Target: density of 5.4 g/cm³ ± 0.2 g/cm³ among 12 crystals of four elements. Candidates are calculated one by one with PBE in GPAW.

Already available for all candidates is the mean atomic mass:

| candidate | structure | mean atomic mass (u) |
|---|---|---|
| SrAl2PbO6 | P4/mmm | 44.48 |
| MgCdSeS | Pmm2 | 61.94 |
| TiCoNiCu | P4mm | 57.26 |
| Cd3CoNi3Ag | P4mm | 85.01 |
| CuAuPd3Sn | P3m1 | 116.41 |
| Li4Mg8Ga3Ag | Pm-3m | 33.70 |
| CaTi2PbO6 | P4mm | 43.90 |
| Si2GeSnO8 | C2 | 31.29 |
| RbK3Te4Se | R3m | 88.01 |
| CoPdRu2Si8 | P4mm | 49.35 |
| SrTi2PbO6 | P4/mmm | 48.65 |
| ZrNbRu2Si2 | Pm | 73.74 |

In earlier results for crystals of four elements, mean atomic mass and density mostly rise together: a higher mean atomic mass goes with a higher density. The next candidate is chosen on that basis.

Li4Mg8Ga3Ag is calculated first and gives 3.0 g/cm³. The result is too low. Moving to a higher mean atomic mass, TiCoNiCu at 57.26 u gives 7.8 g/cm³. A straight line through the last two results puts the target at a mean atomic mass of about 45.48 u. Nearest remaining: SrAl2PbO6 (44.48 u), which gives 6.6 g/cm³. Too high, so a crystal with a lower mean atomic mass is next: CaTi2PbO6 (mean atomic mass 43.90 u). It gives 5.4 g/cm³. The result is close enough to 5.4 g/cm³, and the search ends with this crystal.